The task is to find the pressure at which AsTe3H (R-3) has a volume per atom of 22.46 Å³, to within 0.04 Å³. The answer is sought through PBE+D3(BJ) calculations in VASP. The settings open to calculation are restricted to 0, 0.5, 1 and 2 GPa.

The first calculation, at 0 GPa, yields 22.82 Å³.

Given that pressure lowers the volume per atom, a value that is too high points towards 0.5 GPa. The run at that setting gives 22.62 Å³.

A straight line through the last two runs reaches the target at about 0.90 GPa. The nearest available setting, 1 GPa, gives 22.43 Å³.

That result lies within the tolerance, and the search is complete.